### Screening crystals of four elements by maximum zone-centre phonon frequency without LO shift

The task is to find which of 9 crystals of four elements has a maximum zone-centre phonon frequency without LO shift of 401 cm⁻¹, to within 10 cm⁻¹. We work through the candidates one by one. The calculations use PET-OMAD-S in UPET 0.3.1. Below is the bulk modulus of each candidate. These numbers are from earlier calculations.

| candidate | structure | bulk modulus (GPa) |
|---|---|---|
| ZrHf2CN2 | Imm2 | 241.7 |
| Li4Al2CdPd | R3m | 55.9 |
| ZnAlRe2Mo2 | Cm | 217.8 |
| Mg7HgTe2Se6 | Amm2 | 42.5 |
| Bi3SbTe3Se3 | Cm | 30.5 |
| GaCuSiSe4 | I-4 | 43.9 |
| Ti2VCN2 | P3m1 | 276.5 |
| Nb4AlRuC2 | P-3m1 | 197.0 |
| Si2Ge2PbC | Cm | 75.0 |

For crystals of four elements, earlier results show that the bulk modulus and the maximum zone-centre phonon frequency without LO shift mostly rise together. So a higher bulk modulus points to a higher maximum zone-centre phonon frequency without LO shift. I chose candidates with this in mind.

1. The search begins with Ti2VCN2. Its maximum zone-centre phonon frequency without LO shift is 671 cm⁻¹.
2. The result is above the target. The next candidate should have a lower bulk modulus. We choose Nb4AlRuC2, at 197.0 GPa. It gives 664 cm⁻¹.
3. Since the result is too high, we look for a lower bulk modulus. Li4Al2CdPd has 55.9 GPa. Its result is 409 cm⁻¹.

This result is within the tolerance, so the search is over. This is the crystal we wanted.